### Searching crystals of space group P6_3mc for a chosen band gap

We have 8 crystals of space group P6_3mc and want one with a band gap of 2.9 eV, within 0.1 eV. The band gap is calculated for one candidate at a time, with PBE+D3(BJ) using the unnamed code. The table below gives the known mean atomic mass of each candidate.

| candidate | mean atomic mass (u) |
|---|---|
| PtB2 | 72.2 |
| SiO2 | 20.0 |
| CdF2 | 50.1 |
| SiC | 20.0 |
| MgS | 28.2 |
| SnTe2 | 124.6 |
| AgI | 117.4 |
| CdI2 | 122.1 |

The choice is guided by earlier results for crystals of space group P6_3mc. In these, a higher mean atomic mass mostly comes with a smaller band gap. For the first candidate, PtB2, the band gap is 0.0 eV. That is too low, so the next candidate should have a lower mean atomic mass: SiO2, at 20.0 u. It gives 6.2 eV. A straight line through the last two results puts the target at a mean atomic mass of about 47.8 u. Of the remaining candidates, CdF2 comes nearest, with 50.1 u, and gives 2.9 eV. This matches the target within the tolerance, so this crystal is the one we were looking for.